# Finding a crystal with a chosen volume per atom among crystals of space group P4/mmm

Which of these 13 crystals of space group P4/mmm has a volume per atom of 14.75 Å³, within 0.60 Å³? We calculate the volume per atom for one candidate at a time, using PBEsol in VASP 6.6.1. For every candidate, the mean atomic mass is known in advance:

```
candidate    mean atomic mass (u)
LiMg14FeO16                  20.6
YMo4N5                       54.3
SrLa                        113.3
AlNi2Cu                      52.0
TiVCo4Sn2                    71.5
SrSnSO2                      54.1
HfNbRu4Si4                   78.8
InPbSe2                     120.0
Y2NiSnO6                     45.1
Ba4Zr3TiO12                  53.1
ZrTaSi2                      82.1
TaAlRu2                     102.5
BaSc2HfO6                    50.2
```

We can use a trend seen in earlier results for crystals of space group P4/mmm. Those with a higher mean atomic mass mostly have a larger volume per atom, which tells us where to look.

First we calculate TiVCo4Sn2 and get a volume per atom of 13.29 Å³.

We are below the target, which points to a higher mean atomic mass. The next candidate is HfNbRu4Si4, with a mean atomic mass of 78.8 u, and it gives 14.94 Å³.

This crystal matches the target of 14.75 Å³, so we are done after two runs.